**The band gap across crystals of three elements and the crystal closest to a target**

Which of these 12 crystals of three elements has a band gap of 0.369 eV, within 0.080 eV? We calculate the band gap one candidate at a time with HSE06+D3(BJ) in VASP. The crystal structures were relaxed beforehand with r2SCAN+D3(BJ), a different method from the one used here. Here is the mean atomic mass of every candidate, which we know beforehand.

| candidate | structure | mean atomic mass (u) |
|---|---|---|
| TaMoS4 | P-3m1 | 67.5 |
| Zr2PtS6 | P-31m | 63.3 |
| Ga2TeSe | P-3m1 | 86.5 |
| Sb2AsTe2 | C2/m | 114.7 |
| HfPtTe4 | P2/m | 147.3 |
| Sb2TeSe2 | C2/m | 105.8 |
| Bi3SbTe6 | Pm | 151.4 |
| H16C11S2 | P-1 | 7.3 |
| Zr3SnS8 | Cm | 54.1 |
| ZrSeS | P2/m | 67.4 |
| Sn3Se2S4 | Cm | 71.4 |
| ZrTiSe4 | P2/m | 75.8 |

Among crystals of three elements, a higher mean atomic mass has mostly gone with a smaller band gap in earlier results. That guides which candidate we try. For H16C11S2, the first candidate, the band gap is 2.652 eV. Too high. We move to a higher mean atomic mass and take Sb2AsTe2, with 114.7 u, which gives 0.000 eV. From the last two results, a straight line gives a mean atomic mass of about 99.8 u. Closest among the rest is Sb2TeSe2 at 105.8 u, which gives 0.343 eV. That matches the target 0.369 eV within the tolerance, so this is the crystal we wanted.